### Al2CS (R3m): biaxial strain in the (0001) plane required for a target band gap

The biaxial strain in the (0001) plane is sought at which Al2CS (R3m) has a band gap of 0.79 eV, within 0.01 eV, using calculations with PBE in CP2K. Calculations are available only at -3, -2, -1 and 0 %.

Starting at 0 %, the result is 0.93 eV. The value from the first run, made at an extreme setting, exceeds the target. With the search thus confined to one side, −1 % follows and gives 0.86 eV. A linear estimate from the last two runs puts the target near −2.0 %. The closest setting available is −2 %, which gives 0.79 eV. This falls within the tolerance, which concludes the search.